**Searching among crystals of 5 elements for a given Debye temperature**

Which of 16 crystals of 5 elements has a Debye temperature of 191.39 K, within 10.00 K? The Debye temperature is calculated with PET-MAD-S 1.6+D3(BJ) in UPET 0.3.1, one candidate at a time.

Previous calculations provide the volume per atom for each candidate, shown in the table.

```
candidate       structure  volume per atom (Å³)
ZnCu2SiSeS3            Cm                  18.3
Al4Cu4TeSe3S4          P1                  20.2
Cd2CuAg3Ge2Te8         C2                  30.8
CdCu4HgSn2Te8        Amm2                  29.8
Y3AlGa3InN8            Pm                  14.1
Mg2Cd2TeSeS2           Pm                  26.7
AlCdAgHgTe4           I-4                  32.4
AlGa3In2AsP5           P1                  22.1
BaSrCa2N2Cl2          R3m                  21.6
La6Ag2SiGeS14          P3                  22.6
YAlGa3In3N8            Pm                  13.4
Zn2Cd2SiGeS8         C2/m                  19.5
Bi2Sb2Te2Se3S          Cm                  29.8
Y2AlGa3In2N8           Pm                  13.8
Cd2Cu3AgGe2Te8         C2                  29.0
Al2In2SbAsP2         Pmm2                  25.3
```

Earlier results for crystals of 5 elements show that those with a larger volume per atom mostly have a lower Debye temperature. This guides the choice of candidates.

The calculation for Al2In2SbAsP2, the first candidate, yields 301.32 K. The value exceeds the target, so the next candidate has a larger volume per atom. AlCdAgHgTe4, at 32.4 Å³, gives 155.93 K. From the last two results, a linear estimate puts the target near a volume per atom of 30.7 Å³. The next candidate is therefore Cd2CuAg3Ge2Te8, with 30.8 Å³. It gives 164.25 K. A straight line through the last two results puts the target at a volume per atom of about 25.6 Å³. Nearest among the rest is Mg2Cd2TeSeS2 (26.7 Å³), which gives 219.03 K. Linear estimate: volume per atom ≈ 28.8 Å³. Closest remaining candidate: Cd2Cu3AgGe2Te8, at 29.0 Å³. Result: 187.39 K. It meets the target 191.39 K, and the search ends with this crystal.